### Finding the biaxial strain in the (001) plane at which TiN (rock salt) reaches a target volume per atom

The aim is the biaxial strain in the (001) plane that brings the volume per atom of TiN (rock salt) to 9.49 Å³, within 0.03 Å³. Calculations with GFN1-xTB in tblite 0.8.0 answer this. Runs exist for -3, -1.5, 0, +1.5 and +3 % and for no other setting.

At 0 %, the first run yields 9.19 Å³.

As stretching a crystal usually gives it more volume and the result so far is too low, the search moves to +3 %, giving 9.50 Å³.

The target of 9.49 Å³ is thus met within tolerance, after two runs.